Selecting one of the crystals that contain oxygen by its volume per atom

A crystal with a volume per atom of 11.459 Å³, within 0.200 Å³, is sought among 17 crystals that contain oxygen. One candidate at a time is calculated with PBEsol in VASP.

The mean atomic mass of each candidate is already known and is listed below.

| candidate | structure | mean atomic mass (u) |
|---|---|---|
| AlO | I4/mmm | 21 |
| GdScO3 | Pnma | 50 |
| Zn2Al3InO8 | R-3m | 32 |
| KNaGa2O4 | P-1 | 33 |
| TiV3O8 | Pmmm | 27 |
| Li2Si2O5 | Ccc2 | 17 |
| YSc3B4O12 | R32 | 23 |
| AlInO3 | R3c | 38 |
| Ba2MnMoO6 | P4/mmm | 52 |
| YTaO4 | Cmmm | 56 |
| ScCuTeO | Pmm2 | 63 |
| Mg2Sn3O8 | C2/m | 41 |
| YNbO4 | Cmmm | 41 |
| Gd2O3 | C2/m | 72 |
| CaFeClO2 | C2/m | 33 |
| AlGaO3 | Pm | 29 |
| Al3BiO6 | Pm | 39 |

The choice of candidates is guided by earlier results for crystals that contain oxygen. In these, the volume per atom is mostly larger when the mean atomic mass is higher.

1. Starting with Ba2MnMoO6, the result is 12.687 Å³.
2. The result is above the target. A lower mean atomic mass is chosen next: Mg2Sn3O8, with 41 u, which gives 12.510 Å³.
3. The value lies above the target. The next choice is KNaGa2O4, with a lower mean atomic mass of 33 u. It gives 11.365 Å³.

The crystal therefore meets the target. No further candidates were examined.